For MoTe2 (P6_3/mmc), which number of layers gives an ionisation energy of 4.861 eV, within 0.006 eV? Each run is an HSE06@PBE calculation in GPAW. The geometries come from an earlier relaxation with rev-vdW-DF2. Only the following settings are available: 1, 2, 3 and 4 layers.

The search begins at 3 layers, with a result of 4.891 eV.

Too high. A single run cannot tell which way to go. The next run is at 4 layers: 4.862 eV. The result is close enough to the target 4.861 eV. No further run is needed.